The transverse speed of sound of 12 crystals that contain antimony is calculated one by one with GFN1-xTB in tblite until one comes to 2.578 km/s within 0.100 km/s. Known mean nearest-neighbour distance of the candidates, from earlier calculations:

| candidate | mean nearest-neighbour distance (Å) |
|---|---|
| Al2Ga2SbP3 (Amm2) | 2.420 |
| Mo6SbSe8 (R-3) | 2.635 |
| Al4SbP3 (Amm2) | 2.394 |
| AlGa3SbAs3 (Amm2) | 2.497 |
| Al2Ga5SbAs6 (R3m) | 2.471 |
| B4SbP3 (Amm2) | 2.002 |
| B5SbAs2P2 (R3m) | 2.018 |
| B5SbAsP3 (R3m) | 2.005 |
| Al2Ga2SbAsP2 (P-4) | 2.424 |
| In6SbAs3P2 (Cm) | 2.613 |
| AlGa3SbP3 (P3m1) | 2.433 |
| Ga4SbAsP2 (I-42m) | 2.484 |

Within crystals that contain antimony, earlier data link a larger mean nearest-neighbour distance with a lower transverse speed of sound in most cases. This guides the choice, and the rule is not applied beyond crystals that contain antimony. The first candidate is In6SbAs3P2, with a transverse speed of sound of 1.717 km/s. The next candidate, Ga4SbAsP2, has a smaller mean nearest-neighbour distance of 2.484 Å and gives 2.618 km/s. This matches the target of 2.578 km/s within the tolerance, so the crystal is the one looked for.